Selecting from crystals that contain gallium by transverse speed of sound

The target is a transverse speed of sound of 3.22 km/s, within 0.08 km/s. The candidates are 13 crystals that contain gallium. Each run uses PET-OMat-S in UPET on one candidate.

The table shows the mean nearest-neighbour distance for each candidate. These values were obtained in earlier calculations.

```
candidate,structure,mean nearest-neighbour distance (Å)
AlGaSbAs,Cm,2.54
Ti2AlGa,Cmmm,2.81
Rb2GaTlCl6,P4/mmm,2.82
Sc2Ga8Cu,P4/mmm,2.72
Ga2InAs3,P3m1,2.52
KScGa8,C2/m,2.69
VGaC2,P3m1,1.92
Ga4Sb2AsP,Pm,2.49
YSc2GaN4,Pmmm,2.23
GaIn6SbAs6,R3m,2.65
Al5GaAs3P3,Cm,2.41
Ga2In2As3N,Pm,2.33
Hf6Ga2Re,P-62m,2.83
```

For crystals that contain gallium, earlier results link mean nearest-neighbour distance and transverse speed of sound. A higher value of one mostly comes with a lower value of the other. The choice of candidates follows this.

The first run is for AlGaSbAs. It gives 2.66 km/s. This result is too low. A crystal with a smaller mean nearest-neighbour distance is therefore next. This is Ga2In2As3N, with a mean nearest-neighbour distance of 2.33 Å. It gives 2.39 km/s. The result for Ga2In2As3N departs from the expected trend. The mean nearest-neighbour distance does not account for everything. Further candidates follow. To bring the value up, the next choice has a smaller mean nearest-neighbour distance: VGaC2, at 1.92 Å, giving 3.25 km/s. This value is close enough to the target. No further crystal is checked.